Calculations in GPAW with LDA give the maximum zone-centre phonon frequency without LO shift of one candidate at a time. The search covers 10 crystals of two elements. The target is 490 cm⁻¹, within 7 cm⁻¹.

The mean nearest-neighbour distance of every candidate is known from earlier calculations. Here they are.

\begin{tabular}{lrr}
\hline
candidate & structure & mean nearest-neighbour distance (Å) \\
\hline
SiGe & Pmma & 2.3699 \\
TaRu & CsCl type & 2.6993 \\
VGa & Cmcm & 2.4802 \\
Ta3Mo & P4/mmm & 2.7810 \\
SrF2 & fluorite & 2.4503 \\
VGa & P4/mmm & 2.6037 \\
CaGe2 & CdI2 type & 2.6622 \\
PbS & rock salt & 2.9187 \\
CaCu5 & P6/mmm & 2.5078 \\
MnRh & CsCl type & 2.5628 \\
\hline
\end{tabular}

A rule from earlier results applies to crystals of two elements. Those with a larger mean nearest-neighbour distance mostly have a lower maximum zone-centre phonon frequency without LO shift. So the mean nearest-neighbour distance guides the choice.

We start with CaCu5. The result is 282 cm⁻¹. The value is below the target. Next is SrF2, with a smaller mean nearest-neighbour distance of 2.4503 Å. It gives 303 cm⁻¹. Too low. We move to a smaller mean nearest-neighbour distance and pick SiGe (2.3699 Å). The result is 486 cm⁻¹. The result matches 490 cm⁻¹ within the tolerance. The search among the crystals stops here.